**Searching crystals of space group R-3 that contain oxygen for a given volume per atom**

Let's find a crystal among 11 crystals of space group R-3 that contain oxygen whose volume per atom is 13.08 Å³, within 0.30 Å³. We run SevenNet 0.13.0 with SevenNet-0 on one candidate at a time. To guide the choice we have the mean atomic mass for all candidates, as listed here.

```
candidate  mean atomic mass (u)
Li8SnO6                      18
La2TiPbO6                    63
VGaO3                        34
ZnSiO3                       28
Sr2TaBiO6                    66
LuAlO3                       50
Ti3SiO8                      25
La2SnPbO6                    70
ScAlGa2O6                    31
ScInO3                       42
TiVO3                        29
```

Earlier results for crystals of space group R-3 that contain oxygen show that those with a higher mean atomic mass mostly have a larger volume per atom, and we use this to guide the choice.

1. Starting with La2SnPbO6, the volume per atom is 16.55 Å³.
2. The result exceeds the target, so a lower mean atomic mass is needed. LuAlO3 has 50 u and gives 11.05 Å³.
3. From the last two results, a straight line says we need a mean atomic mass of roughly 57 u. Among the remaining crystals, La2TiPbO6 is nearest with 63 u. Its result is 15.39 Å³.

One thing to write down before we move on: this search finished without a hit. The rule we searched by and the numbers so far both point to a mean atomic mass between 50 u and 63 u, yet none of the candidates left untried has one in that range. Of everything we ran, LuAlO3 came closest, at 11.05 Å³.